### Determination of the biaxial strain in the (0001) plane at which MgZn3O4 (P3m1) attains a target mean nearest-neighbour distance

It was to be determined at which biaxial strain in the (0001) plane the mean nearest-neighbour distance of MgZn3O4 (P3m1) comes to 1.979 Å within 0.002 Å. Calculations were performed with the unnamed plane-wave code at the PBE level. The accessible settings are restricted to -2.4, -1.2, 0, +1.2 and +2.4 %, and no runs are possible at any other value.

A first calculation was made at 0 %, yielding 1.997 Å. A value that is too high has been obtained up to this point. Since stretching a crystal usually moves its atoms apart, the setting -1.2 % is selected next, and the result is 1.987 Å. Drawing a straight line through the last two points yields about -2.2 % for the target. The next run was therefore performed at -2.4 %, giving 1.978 Å. The target of 1.979 Å is thus met within the tolerance, and the search is ended after three runs.